The task in this entry is to find the pressure at which the band gap of CsRbPtCl6 (F-43m) comes to 1.647 eV, with a tolerance of 0.020 eV. I use PBE in Quantum ESPRESSO. Only the settings 0, 1.5, 3, 4.5 and 6 GPa are open to calculation.

I start at 0 GPa and obtain 1.938 eV. The first run used a setting at one end of the available range, and its result was too high. Only the settings on one side of it are left, so I run 3 GPa next. It gives 1.655 eV. The result falls inside the tolerance, and I stop the search at this point.